Screening crystals that contain tellurium for a target formation energy

Using UPET with PET-OMat-S+D3(BJ), 10 crystals that contain tellurium are screened one at a time for a formation energy of -0.21 eV/atom, within 0.02 eV/atom. Below are the candidates with their volume per atom, obtained in earlier calculations.

```
candidate    structure  volume per atom (Å³)
Mg4Te2SeS           Pm                28.161
GaInTe2           P3m1                32.366
Ga4TeSe3          P3m1                25.791
Bi2Sb2Te5Se         Pm                31.952
WMoTeS3             Pm                19.408
In2Te5            I4/m                33.505
BiSbTe3           C2/m                33.036
Hg2TeSe          I-42d                32.264
GaTe             P-6m2                29.775
Ga2TeS           P-6m2                25.655
```

As earlier results for crystals that contain tellurium show, a larger volume per atom usually means a higher formation energy. Candidates are chosen with this in mind.

Run 1: Ga2TeS, with -0.45 eV/atom. Since the result falls short, GaTe is chosen for its larger volume per atom of 29.775 Å³. Result: -0.31 eV/atom. The next choice follows a straight line through the last two results, which reaches the target at a volume per atom near 32.718 Å³. Nearest remaining is BiSbTe3 (33.036 Å³), with -0.17 eV/atom. From the last two results, a linear estimate calls for a volume per atom of roughly 32.104 Å³. Next is Bi2Sb2Te5Se, with 31.952 Å³, returning -0.20 eV/atom. Target of -0.21 eV/atom met. This crystal is the one the search was after.